We determine the biaxial strain in the (100) plane at which the strain normal to the plane of Zn5TeSe4 (I-4m2) reaches −0.729 % within 0.100 %, using PBE calculations in VASP 6.6.1. Calculations are available only at the following settings: -2, -1, +1 and +2 %.

At −1 %, the initial calculation yields 0.730 %.
It is known that a crystal that is stretched in a plane usually gets thinner across it. As the value so far is too high, the search moves to +2 %, which gives −1.277 %.
A straight line through the last two runs reaches the target at about +1.2 %. The nearest available setting, +1 %, gives −0.666 %.
The target of −0.729 % is thus reached within tolerance after three runs.